For TiSi2O6 (C2), we search for the biaxial strain in the (100) plane that brings the effective hole mass to 2.57 mₑ, within 0.01 mₑ. Each run uses r2SCAN in the unnamed code. Only the settings -1, 0, +1 and +2 % are available for a run, and the search stays within them.

The search begins at 0 %, which gives 2.76 mₑ.

Too high, and with only one run we cannot yet choose a direction. At +2 %, the second run yields 2.58 mₑ. The result falls within the tolerance, which completes the search.